Among 11 crystals of the CsCl type, I searched for one with a lattice parameter a of 3.6785 Å, within 0.0300 Å. The calculations used PBEsol in Quantum ESPRESSO 7.5, one candidate per run.

Below is the mean atomic mass of each candidate, known before the search.

```
candidate  mean atomic mass (u)
HfNb                        136
VCr                          51
VW                          117
YHg                         145
ScAg                         76
NaS                          28
CoGe                         66
LiIn                         61
BeCo                         34
VMo                          73
CsBr                        106
```

I went by a trend seen in earlier results for crystals of the CsCl type. Those with a higher mean atomic mass mostly have a larger lattice parameter a.

1. I started with VMo, which gives 3.0334 Å.
2. That is too low. So the next candidate has a higher mean atomic mass: HfNb, at 136 u. It gives 3.3715 Å.
3. Too low, so I picked YHg, whose mean atomic mass is higher at 145 u. Its result is 3.6660 Å.

This is the one. The search among the crystals stops here.